**Adjusting share of Ti replaced by Zr to reach a target lattice parameter c in TiAl (P4/mmm)**

The aim is to find the share of Ti replaced by Zr at which the lattice parameter c of TiAl (P4/mmm) reaches 4.0422 Å, within 0.0030 Å, using PBEsol calculations in the unnamed plane-wave code. For now, the runs are limited to the settings 0, 6.25, 12.5 and 25 %.

The first run, at 25 %, gives 4.0971 Å. Starting from an end setting gave a result that is too high. The search therefore proceeds in the one direction left open, to 6.25 %, where the result is 4.0487 Å. That step went the right way but not far enough, so the next run is at 0 %. It gives 4.0407 Å. With this result inside the tolerance, no further runs are needed. An interpolation between the runs gives about 1.17 % for exactly 4.0422 Å.